Finding the pressure that gives AuSn (NiAs type) a chosen mean nearest-neighbour distance

Using MACE-MPA-0 in MACE, we look for the pressure that brings the mean nearest-neighbour distance of AuSn (NiAs type) to 2.83 Å, within 0.01 Å. Any answer must be taken from the settings that can actually be run, which are 0, 2, 4 and 6 GPa.

The first run, at 0 GPa, gives 2.87 Å. So far the result is too high, and we know that pressure usually brings the atoms closer together. That points to 4 GPa as the next setting. It gives 2.83 Å. That is close enough to the target of 2.83 Å, and the search stops after two runs.